Here's a search for the biaxial strain in the (10-10) plane at which Cr2CN (P-6m2) has a mean nearest-neighbour distance of 2.009 Å (tolerance 0.001 Å). All runs are PBEsol, done in VASP. We can only run at -1.2, 0, +1.2 and +2.4 %, which means the closest match among those is the best we can report.

The first run, at 0 %, gives 2.004 Å. As the value is too low and stretching a crystal usually moves its atoms apart, the search shifts to +1.2 %. That run gave 2.009 Å. This one is inside the tolerance, which ends the search.